Among 9 crystals of space group I4/mmm, one with a minimum direct gap of 0.778 eV, within 0.070 eV, was sought. Each candidate was calculated in turn with revTPSS in VASP. Before these calculations, the structures had been relaxed with r2SCAN.

The mean atomic mass of each candidate was already known and is listed below.

```json
[
  {"candidate": "Mg4ZnO5", "mean atomic mass (u)": 24.26},
  {"candidate": "BaMg2As2", "mean atomic mass (u)": 67.16},
  {"candidate": "Sr2TiO4", "mean atomic mass (u)": 41.01},
  {"candidate": "BaMg2P2", "mean atomic mass (u)": 49.58},
  {"candidate": "Ge5Te4Se", "mean atomic mass (u)": 95.25},
  {"candidate": "Ca4CCl4", "mean atomic mass (u)": 34.90},
  {"candidate": "BaMg2Sb2", "mean atomic mass (u)": 85.89},
  {"candidate": "Pb5Te4Se", "mean atomic mass (u)": 162.54},
  {"candidate": "Cd4CCl4", "mean atomic mass (u)": 67.05}
]
```

The choice was guided by earlier results for crystals of space group I4/mmm, in which a higher mean atomic mass mostly went with a smaller minimum direct gap.

The search began with Mg4ZnO5, which gave 3.759 eV.

The result was too high. Next came Pb5Te4Se, with a higher mean atomic mass of 162.54 u, which gave 0.617 eV.

This was too low, so a crystal with a lower mean atomic mass came next: BaMg2Sb2, whose mean atomic mass was 85.89 u. It gave 0.756 eV.

Its result matched 0.778 eV within the tolerance, which made it the crystal looked for.